**Biaxial strain in the (100) plane required for a given volume per atom of WMoSi4 (P2)**

The aim is to find the biaxial strain in the (100) plane at which WMoSi4 (P2) has a volume per atom of 13.66 Å³, within 0.01 Å³. The volume per atom is calculated with PET-OMat-S in UPET. For this search, runs are limited to 0, +0.5, +1 and +1.5 %.

A first calculation at 0 % gives 13.57 Å³. So far the result is too low. It is known that stretching a crystal usually gives it more volume. The next setting is therefore +1 %, and it yields 13.76 Å³.

The last two runs define a straight line that meets the target at about +0.47 %. At +0.5 %, the nearest setting available, the result is 13.66 Å³. With this result inside the tolerance of the target, the search is complete.